Using VASP 6.6.1 with PBEsol, the search determines the pressure at which the mean nearest-neighbour distance of CrW2MoO12 (Imm2) equals 1.7605 Å, within a tolerance of 0.0020 Å. Runs are possible only at the following settings: 0, 4, 8 and 16 GPa.

A first calculation at 0 GPa yields 1.7705 Å. The latest result is too high. The next setting is taken from the side indicated by the fact that pressure usually brings the atoms closer together, so the search proceeds to 8 GPa, where the value is 1.7642 Å. Following a straight line through the previous two runs, the target should lie near 12.7 GPa. The nearest setting that can be used is 16 GPa, and it yields 1.7540 Å. No available setting meets the tolerance. The target of 1.7605 Å lies between the results of the neighbouring settings 8 GPa and 16 GPa, but both miss it by too much. Of the two, 8 GPa comes closest with 1.7642 Å, and linear interpolation places the target at roughly 10.9 GPa.